We sought, among 16 crystals that contain tin, a crystal with a volume per atom of 11.10 Å³, within 0.60 Å³. The volume per atom was calculated for one candidate at a time with r2SCAN in VASP.

The following table gives the known mean atomic mass for every candidate.

| candidate | mean atomic mass (u) |
|---|---|
| Si2Ge7Sn (R3m) | 68.33 |
| Si2Ge3Sn2C (Pmm2) | 65.44 |
| Sn5Se3S2 (C2/m) | 89.46 |
| SrSnO3 (Cmcm) | 50.87 |
| HgSnPbS3 (P3m1) | 103.78 |
| Ni6MoSn (Pmm2) | 70.85 |
| MgCdSn2O4 (Pm) | 54.77 |
| Au2Sn (I4/mmm) | 170.88 |
| Ge2SnPb2C (I-4m2) | 115.06 |
| MgGe2SnAs4 (Cm) | 73.50 |
| KBaNbSnO6 (F-43m) | 48.40 |
| Nb2VSnO8 (Imm2) | 40.29 |
| Cu2SnBi (P-6m2) | 113.70 |
| TiFe2Sn (Heusler) | 69.57 |
| Ge5SnN8 (Pm) | 42.42 |
| HfSnO4 (P4/nbm) | 60.20 |

Previous results for crystals that contain tin show a general tendency for the volume per atom to be larger when the mean atomic mass is higher, and candidates were chosen with this in mind.

The calculation for TiFe2Sn, the first candidate, gives 13.46 Å³. This is too high, so a crystal with a lower mean atomic mass was chosen next: MgCdSn2O4, with a mean atomic mass of 54.77 u. It gives 16.66 Å³. That MgCdSn2O4 lies further from the target than expected shows that the mean atomic mass is not all that matters. Since the result is too high, a candidate with a lower mean atomic mass was selected, namely Nb2VSnO8 (40.29 u), which gives 11.66 Å³. Its value matches the target of 11.10 Å³ within the tolerance, so this is the crystal being looked for.